Which of the 11 crystals that contain copper has a transverse speed of sound within 0.1 km/s of 3.3 km/s? I calculated the candidates in turn with PET-OMAD-S, using UPET.

From earlier calculations, the volume per atom is already available for all candidates:

| candidate | structure | volume per atom (Å³) |
|---|---|---|
| CdCuAgGeTe4 | I-4 | 29.69 |
| RbCuS2 | Cmcm | 30.87 |
| Li2CuSn | F-43m | 14.95 |
| BeCu | CsCl type | 9.47 |
| CuPd3 | Cu3Au type | 13.81 |
| Na2CaYCuS4 | P-42m | 24.60 |
| CuAg2PS4 | I-4 | 19.24 |
| Co4CuPt3O8 | R-3m | 9.93 |
| KIn6Cu4 | P-6m2 | 20.23 |
| Cu5Pt | P2/m | 12.08 |
| CdCu2SnTeSe3 | Aem2 | 25.28 |

For crystals that contain copper, previous results indicate that the volume per atom and the transverse speed of sound tend to move in opposite directions: where the volume per atom is larger, the transverse speed of sound is mostly lower. This informs the order of candidates. The calculation for CdCu2SnTeSe3, the first candidate, gives 1.8 km/s. The value is too low. Moving to a smaller volume per atom, the next candidate was BeCu, with 9.47 Å³, and it gave 3.3 km/s. That matches the target of 3.3 km/s, so this crystal is the one looked for.